Using VASP with revTPSS, we calculate the mean nearest-neighbour distance of 10 crystals of two elements one at a time until one comes within 0.0300 Å of 2.6119 Å. We already know the mean atomic mass of each candidate, collected in the table below.

| candidate | mean atomic mass (u) |
|---|---|
| Ni2Si (P6_3/mmc) | 48 |
| WS3 (P4/ncc) | 70 |
| ZnAg (CsCl type) | 87 |
| SnC (P6_3mc) | 65 |
| WO2 (rutile) | 72 |
| InSb (zinc blende) | 118 |
| Al2Au (antifluorite) | 84 |
| IrO2 (rutile) | 75 |
| Mo3Sb2 (R-3m) | 106 |
| NiRu (P4/nmm) | 80 |

The choice is guided by earlier results for crystals of two elements: those whose mean atomic mass is higher mostly have a mean nearest-neighbour distance that is larger.

The search opens with IrO2, and its mean nearest-neighbour distance is 1.9721 Å. The value falls short, so we move to InSb, with a higher mean atomic mass of 118 u, and obtain 2.8346 Å. The last two results, joined by a straight line, suggest a mean atomic mass of about 107 u. The closest remaining match is Mo3Sb2, with 106 u, giving 2.7471 Å. A linear estimate through the two most recent results gives a mean atomic mass of about 87 u. Of the candidates still available, ZnAg lies nearest at 87 u, and its result is 2.6785 Å. Since the result is above the target, the next candidate should have a lower mean atomic mass. We pick Al2Au (84 u), which gives 2.6000 Å. So this crystal is the one sought, found in five runs.